Take 9 phosphorus interstitials. We look for a defect formation energy of 3.3 eV, with a tolerance of 0.1 eV. We calculate one crystal after another with PBEsol in VASP. The table below lists the maximum shift of a host atom for each candidate. These values come from earlier calculations.

| candidate | crystal structure | defect | max. shift of a host atom (Å) |
|---|---|---|---|
| Ga4Sb3P | Amm2 | P interstitial, cell of 33 atoms | 1.328 |
| TaNbMoP3 | P3m1 | P interstitial, +1% biaxial strain in the (0001) plane, cell of 25 atoms | 0.255 |
| AlIn6As6P | Cm | P interstitial, cell of 29 atoms | 0.873 |
| Cd2PI | P3m1 | P interstitial, cell of 37 atoms | 1.958 |
| In2AsP | R3m | P interstitial, cell of 29 atoms | 1.155 |
| AlGa2PN2 | Cm | P interstitial, cell of 25 atoms | 0.761 |
| Al5GaP6 | Pm | P interstitial, cell of 25 atoms | 0.843 |
| NbP | WC type | P interstitial, cell of 37 atoms | 0.279 |
| Al2In3AsP4 | Cm | P interstitial, cell of 31 atoms | 0.847 |

Earlier results give us a hint for phosphorus interstitials. Those with a larger maximum shift of a host atom mostly have a lower defect formation energy. We let this guide the choice.

1. The first candidate is the P interstitial in TaNbMoP3. Its defect formation energy comes out at 3.8 eV.
2. That is too high. So we want a crystal whose maximum shift of a host atom is larger. We take the P interstitial in NbP, with a maximum shift of a host atom of 0.279 Å. It gives 4.7 eV.
3. With the P interstitial in NbP, we got further from the target. The rule of thumb did not hold here. The maximum shift of a host atom clearly is not the whole story. Because the last result is too high, the search moves to a crystal with a larger maximum shift of a host atom, namely the P interstitial in AlIn6As6P (0.873 Å). The result is 2.1 eV.
4. Fit a line through the two latest results. It suggests a maximum shift of a host atom of roughly 0.599 Å. Among the rest, the P interstitial in AlGa2PN2 is closest with 0.761 Å. That gives 3.3 eV.

The target of 3.3 eV is met by the P interstitial in AlGa2PN2, with 3.3 eV.